Adjustment of the lattice parameter c of LaIrSi3 (I4mm) through the share of Si replaced by Al

Calculations with r2SCAN, performed in VASP, are used to find the share of Si replaced by Al that brings the lattice parameter c of LaIrSi3 (I4mm) to 9.9051 Å within 0.0020 Å. Only the settings 0, 3.7, 6.67 and 16.67 % could be sampled in the runs.

A first run at 0 % gives 9.8747 Å. With the first run placed at the extreme setting and its value too low, all remaining candidates lay on one side. Of these, 6.67 % was calculated next and yielded 9.9051 Å. This is within the tolerance of the target, 9.9051 Å, and the search was ended after two runs.